## Search over biaxial strain in the (0001) plane for a chosen mean nearest-neighbour distance of ZnS (P6_3mc)

Runs with LDA in VASP are used to find the biaxial strain in the (0001) plane at which ZnS (P6_3mc) reaches a mean nearest-neighbour distance of 2.296 Å. A deviation of up to 0.001 Å is accepted. Calculations are available only at 0, +0.5, +1 and +1.5 %.

The starting point is +1.5 %. There the value is 2.304 Å.

A result that is too high calls for a change of setting. The change is chosen because stretching a crystal usually moves its atoms apart. +0.5 % is taken next. It yields 2.300 Å.

The direction is right, the step too short. The next setting is 0 %. It yields 2.296 Å.

This is within the tolerance. The search ends here.